Runs at different values of the strain along [001] under uniaxial stress were performed with PET-OMat-S in UPET 0.3.1 in order to bring the volume per atom of CdGeP2 (I-42d) to 22.995 Å³, within 0.006 Å³. Runs can be carried out at -1.5, -1, -0.5 and 0 % and at no other settings.

The initial run is performed at 0 % and gives 23.110 Å³. The last value was found to be too high. This points to the side of -1 %, because stretching a crystal usually gives it more volume, and a value of 23.034 Å³ was obtained with that setting.

The last two runs define a straight line that meets the target near -1.51 %. The closest setting that can be used is -1.5 %, which gives 22.996 Å³. This is within the tolerance of the target, 22.995 Å³, and the search was ended after three runs.